**Finding the biaxial strain in the (001) plane that gives BaTiO3 (cubic perovskite) a target minimum direct gap**

We ask at which biaxial strain in the (001) plane the minimum direct gap of BaTiO3 (cubic perovskite) reaches 1.86 eV, within 0.01 eV. We answer this with PBE calculations in VASP. Calculations are available only at 0, +1, +2 and +3 %.

The initial setting is +3 %. It yields 1.73 eV. The first run used a setting at one end of the range and gave a value that is too low. Only settings on one side remain. The next run therefore uses +2 %, which gives 1.77 eV. A linear estimate from the last two runs points to about −0.2 %. We run the closest available setting, 0 %. This yields 1.86 eV. This is within the tolerance, so no further run is needed.